We look for the biaxial strain in the (0001) plane that brings the volume per atom of ZrSe2 (R-3m) to 25.61 Å³ (tolerance 0.06 Å³), calculating with r2SCAN+D3(BJ) in VASP 6.6.1. Runs are restricted to -1.5, -0.75, 0, +0.75 and +1.5 %, and no other settings can be requested.

The first run, at −0.75 %, gives 25.93 Å³.

Stretching a crystal usually gives it more volume. With the value so far too high, the search continues at −1.5 %, which yields 25.64 Å³.

This matches the target of 25.61 Å³ within tolerance. The search stops after two runs.